Which of 10 crystals that contain platinum has a volume per atom of 14.6 Å³, within 0.3 Å³? The volume per atom is calculated for one candidate at a time with PBEsol in VASP.

The mean atomic mass of every candidate is already known. The table lists it.

| candidate | structure | mean atomic mass (u) |
|---|---|---|
| TiPt4Mo | F-43m | 154 |
| AlCu2Pt | R3m | 87 |
| Pt4TeSe7 | Cm | 122 |
| Zn3Pt3Sn2 | R3m | 127 |
| Al3Pd2Pt2Ge | P1 | 95 |
| Zr2Ti2CoPt | C2/m | 89 |
| Al4CoPtRh2 | P4/mmm | 71 |
| Mn3Ni2Pt | Pmma | 80 |
| TaTlPt | half-Heusler | 193 |
| Sr2TiPtO6 | I4/m | 51 |

Among crystals that contain platinum, a higher mean atomic mass has mostly gone with a larger volume per atom in earlier results. The search uses this to choose among the candidates. For Al4CoPtRh2, the first candidate, the calculation yields 13.0 Å³. This is too low, so a crystal with a higher mean atomic mass comes next. It is Al3Pd2Pt2Ge, with a mean atomic mass of 95 u, and it gives 14.5 Å³. With this result the target is met within the tolerance. This crystal is the answer, and the search took two runs.